### Dependence of the maximum zone-centre vibration frequency of GaAs (zinc blende) on share of As replaced by Sb

For GaAs (zinc blende), the share of As replaced by Sb is sought that gives a maximum zone-centre vibration frequency of 251.6 cm⁻¹, with a tolerance of 2.0 cm⁻¹. All runs use PBE in the unnamed plane-wave code. Only the settings 0, 25, 50 and 75 % are available for the calculations.

An initial run at 75 % returns 218.2 cm⁻¹.

Since the result at the extreme setting was already too low, the search continues on the one remaining side with 25 %, which gives 236.6 cm⁻¹.

Right direction, insufficient step. Next run at 0 %: 250.7 cm⁻¹.

This is within the tolerance, and the search ends.